## Biaxial strain in the (0001) plane required for a specified birefringence in MgGaInO4 (R3m)

For MgGaInO4 (R3m), the biaxial strain in the (0001) plane is varied until the birefringence equals -0.0353 within 0.0010. Each run is a PBEsol calculation in VASP 6.6.1. Only the settings -3, -1.5, 0 and +1.5 % can be run.

Run 1 at 0 %: -0.0542.

Since the result falls short of the target and a single point gives no direction, a probe at −3 % follows. It returns -0.0350. This satisfies the tolerance, so no further runs are needed. Total: two runs.